Calculations with PBE in VASP are used to determine the biaxial strain in the (001) plane at which the volume per atom of Fe13Co3 (P4/mmm) equals 11.2 Å³, within 0.1 Å³. Calculations are available only at the following settings: -3, -1.5, 0, +1.5 and +3 %.

The search starts at 0 %, with a result of 11.5 Å³. It is known that stretching a crystal usually gives it more volume. As the value was too high, the search moved to -1.5 %, and the result was 11.4 Å³. A straight line through the last two runs reaches the target at about -4.5 %. The nearest available setting is -3 %, which gives 11.2 Å³. This is within the tolerance, and the search was stopped after three runs.